The aim was to find which of 10 films that contain aluminium had a minimum direct gap of 1.17 eV, within 0.06 eV. The minimum direct gap was calculated with PBE in VASP 6.6.1 for one candidate at a time.

The following table records the mean nearest-neighbour distance of the candidates, taken from calculations made earlier.

| candidate | crystal structure | film | mean nearest-neighbour distance (Å) |
|---|---|---|---|
| AlAs(10-10) | wurtzite | 7.0 Å | 2.43 |
| AlCuNCl(11-20) | P3m1 | 8.1 Å | 1.98 |
| Al2Ga2BiSb2As(11-20) | – | 9 Å, As at the surface | 2.61 |
| GaAlP2(010) | Pmc2_1 | 6.7 Å | 2.32 |
| Al2O3(010) | Pnnm | 9.7 Å | 1.72 |
| GaAlSb2(11-20) | P3m1 | 6.6 Å | 2.68 |
| Al3Ga2N5(11-20) | – | 8 Å, Ga at the surface | 1.87 |
| AlGaAsN(11-20) | R3m | 7.2 Å | 2.02 |
| AlGa4Sb5(11-20) | R3m | 4.4 Å | 2.65 |
| Al2GaAs2P(010) | Imm2 | 12.0 Å | 2.41 |

Earlier results for films that contain aluminium showed that those with a larger mean nearest-neighbour distance mostly had a smaller minimum direct gap, and this guided the choice of candidates. Starting with GaAlP2(010), the calculation gave 1.86 eV. To lower the result, a candidate with a larger mean nearest-neighbour distance was selected, namely AlGa4Sb5(11-20) (2.65 Å). It gave 1.30 eV. As the value exceeded the target, the next candidate was GaAlSb2(11-20), whose mean nearest-neighbour distance was larger at 2.68 Å. The result was 0.93 eV. The search, which comprised three runs in total, did not produce the wanted crystal. Its guiding rule and the results obtained up to that point required a mean nearest-neighbour distance from 2.65 Å to 2.68 Å, and no remaining candidate met this condition. The nearest result, 1.30 eV, belonged to AlGa4Sb5(11-20).